Which of these 11 crystals that contain ruthenium reaches a density of states near the Fermi level of 0.865 states/eV per atom, within 0.030 states/eV per atom? We find out by running rSCAN in VASP 6.6.1 on one candidate after another. The structures used here had already been relaxed with PBEsol.

For each candidate we already know the mean atomic mass, shown in the table below.

```
candidate,structure,mean atomic mass (u)
Co4NiRu3,Amm2,74.70
HfNbRuN3,P3m1,69.08
PtRu3,R-3m,124.57
Sr2ZrRuO6,P4/mmm,46.35
Co2NiRu,Cm,69.41
BaSrRu2O6,Amm2,52.31
BaSrRu2O6,Fm-3m,52.31
CoRu3,Pmm2,90.54
SrRu2PbO6,Fm-3m,59.30
RuPbO3,cubic perovskite,71.25
La2ScRuO6,Fm-3m,51.98
```

Earlier results for crystals that contain ruthenium show that those with a higher mean atomic mass mostly have a higher density of states near the Fermi level. We use this to guide the choice.

We begin with SrRu2PbO6, which gives 0.255 states/eV per atom. Below the target, so we choose CoRu3, whose mean atomic mass of 90.54 u is higher, and obtain 0.930 states/eV per atom. That is too high, so next we take a crystal with a lower mean atomic mass: Co4NiRu3, whose mean atomic mass is 74.70 u. It gives 0.860 states/eV per atom. This is the crystal we were looking for, found after three runs.